This study addressed the strain along [100] under uniaxial stress required for a uniaxial stress of −2.4 GPa in CoIrRuW (Pmmm), within 0.5 GPa. The uniaxial stress was calculated with MACE-MPA-0 using MACE. Only the settings -1.5, -0.75, +0.75 and +1.5 % were available for the calculations.

A first calculation was performed at +0.75 % and yielded 2.4 GPa.

It is known that more stretching needs more tensile stress. As the current value was too high, −0.75 % was tried next and yielded −2.2 GPa. The result was accordingly accepted as matching the target of −2.4 GPa, and the search was stopped.